**Target minimum direct gap among crystals of space group I-42m**

Which of 9 crystals of space group I-42m has a minimum direct gap of 2.09 eV, within 0.10 eV? The minimum direct gap is calculated with PBEsol in Quantum ESPRESSO 7.5, one candidate at a time.

Values of formation energy for the candidates, taken from earlier calculations:

| candidate | formation energy (eV/atom) |
|---|---|
| Al2GaInP4 | -0.44 |
| Zr3HfO8 | -3.55 |
| SrCaSn2O6 | -2.31 |
| ZrHf2TiS8 | -1.34 |
| Na2SrPbS4 | -1.00 |
| Hf3TiO8 | -3.50 |
| Zr3GeO8 | -3.11 |
| Li3BiO4 | -1.51 |
| Cs3TaO8 | -1.51 |

Among crystals of space group I-42m, those with a higher formation energy have mostly had a smaller minimum direct gap in earlier results, and the choice of candidates follows this. The search starts with ZrHf2TiS8, whose minimum direct gap comes out as 0.68 eV. Too low. Next is SrCaSn2O6, whose formation energy is lower at -2.31 eV/atom, giving 2.05 eV. With the result inside the tolerance of the target, this crystal is the one sought. The search took two runs.